# Selecting from films with (11-20) faces by ionisation energy

This record asks which of 14 films with (11-20) faces has an ionisation energy of 5.75 eV, to within 0.06 eV. The ionisation energy is calculated for one candidate at a time with LDA in VASP.

The candidates and their band gaps, as obtained in earlier calculations, are as follows:

| candidate | crystal structure | film | band gap (eV) |
|---|---|---|---|
| Be2Cd2HgTe5(11-20) | R3m | 8.6 Å | 1.45 |
| Cd2TeSe(11-20) | P3m1 | 8.8 Å | 1.48 |
| Al3In2As3P2(11-20) | R3m | 6.1 Å | 0.35 |
| SiSn2C(11-20) | R3m | 3.8 Å | 0.27 |
| SiGe2C(11-20) | R3m | 3.5 Å | 0.65 |
| GaInN2(11-20) | P3m1 | 8.3 Å | 0.79 |
| LuScO3(11-20) | P3m1 | 6.9 Å | 2.98 |
| B3SbAsP(11-20) | P3m1 | 6.8 Å | 0.24 |
| LiZnSb(11-20) | P6_3mc | 8.7 Å | 0.62 |
| MgZn2CdO4(11-20) | P3m1 | 4.9 Å | 1.59 |
| ScInO3(11-20) | R3c | 8.0 Å | 2.31 |
| Al2GaP3(11-20) | P3m1 | 9.6 Å | 0.87 |
| MgSnSeS(11-20) | R3m | 3.9 Å | 2.20 |
| ZnCdSe2(11-20) | R3m | 4.1 Å | 2.04 |

Earlier results for films with (11-20) faces show that those with a larger band gap mostly have a higher ionisation energy, and this guided the choice of candidates.

The first candidate is B3SbAsP(11-20), with an ionisation energy of 5.30 eV. Too low. Moving to a larger band gap, the search takes GaInN2(11-20), at 0.79 eV, which returns 5.67 eV. On a linear estimate the target corresponds to a band gap of about 0.91 eV. Among those left, Al2GaP3(11-20) lies closest with 0.87 eV. Its result is 5.73 eV. The result lies within the tolerance, which makes this the crystal being looked for.